For GaN (wurtzite), which share of Ga replaced by Re brings the maximum gap near the Fermi level to 2.166 eV? We accept a result within 0.009 eV. Calculations are done with PBEsol, using SIESTA. The atomic positions and cells were first relaxed with r2SCAN. Runs are possible only at 0, 2.78, 4.17 and 6.25 %.

Starting at 0 % gives 1.998 eV. As the first run was made at an end of the range and fell short, there is just one direction left to explore. Trying 4.17 % gives 2.105 eV. A straight line through the last two runs reaches the target at about 6.5 %. The nearest available setting is 6.25 %. It gives 2.172 eV. That is close enough to 2.166 eV. We stop here.